The lattice parameter a of Ag3SbS3 (R3c) is to be brought to 10.7601 Å, within 0.0070 Å, by adjusting the pressure. All runs use PET-OMat-S in UPET. Results can be obtained at 0, 0.5, 1, 1.5 and 2 GPa. Intermediate or additional settings are not available.

The search begins at 0.5 GPa, which gives 10.8333 Å.

At this stage the result is too high. It is known that pressure usually shortens the lattice parameters. The search therefore moves to 1.5 GPa, where the value is 10.7623 Å.

The value is sufficiently close to the target of 10.7601 Å, and the search is complete after two runs.